Looking among 11 crystals of space group I-4m2 for a mean nearest-neighbour distance of 2.7498 Å within 0.0300 Å. Mean nearest-neighbour distance is calculated for one candidate at a time, with PBEsol in VASP.

Known mean atomic mass of the candidates:

```
candidate    mean atomic mass (u)
AlGa2N3                        35
LaNbGe2O8                      42
Zn2HgTe2Se                    111
Si7Ge3                         41
Sc2GeTe2Se2                    82
Si9Ge                          33
NbSi4C5                        27
Zr2HfTiN4                      58
Hg3TeS2                       132
MnAuSb                        125
Ni3Pt3Si2Ge                    99
```

Among crystals of space group I-4m2, a higher mean atomic mass has mostly gone with a larger mean nearest-neighbour distance in earlier results. The choice follows this. Beginning with LaNbGe2O8, the result is 1.8438 Å. The result is too low, so MnAuSb follows, its mean atomic mass higher at 125 u. Result 2.7413 Å. This crystal lies within tolerance of the target, and the search is complete.